**Setting the minimum direct gap of GaIn3Te4 (single layer) by biaxial strain in its plane**

At which biaxial strain in its plane does the minimum direct gap of GaIn3Te4 (single layer) come to 1.12 eV, within 0.03 eV? Calculations with PBE in VASP 6.6.1 answer this. Only the settings 0, +1.5, +3 and +4.5 % can be run.

Starting at 0 %, the calculation gives 1.33 eV. First run at an extreme setting: value too high. Remaining settings are all on one side. Next run: +1.5 %, result 1.11 eV. The target of 1.12 eV is met within tolerance, and the search stops here. Interpolating between the runs places the exact value of 1.12 eV near +1.43 %.